This search aimed to find, among 8 crystals that contain gallium, one whose elastic constant C11 came within 8.00 GPa of 280.40 GPa. Each candidate was calculated in turn with PBEsol+D3(BJ) using GPAW. Earlier calculations had provided the mean nearest-neighbour distance for every candidate. These values are given in the following table.

```
candidate           mean nearest-neighbour distance (Å)
GaAs (wurtzite)                                  2.4377
GaBP2 (P3m1)                                     2.0675
GaBP2 (R3m)                                      2.0620
GaInSe2 (P4/mmm)                                 2.7746
GaBi (zinc blende)                               2.7065
GaSb (zinc blende)                               2.6171
GaN (zinc blende)                                1.9649
GaAl3N4 (P-43m)                                  1.8996
```

For crystals that contain gallium, a larger mean nearest-neighbour distance had mostly coincided with a lower elastic constant C11 in earlier results, so candidates were selected with this in mind. The calculation for GaAl3N4, the first candidate, gave 289.30 GPa. The result was too high. A candidate with a larger mean nearest-neighbour distance was therefore chosen, GaN at 1.9649 Å, and it gave 281.32 GPa. This crystal therefore matched the target of 280.40 GPa, and the search was complete after two runs.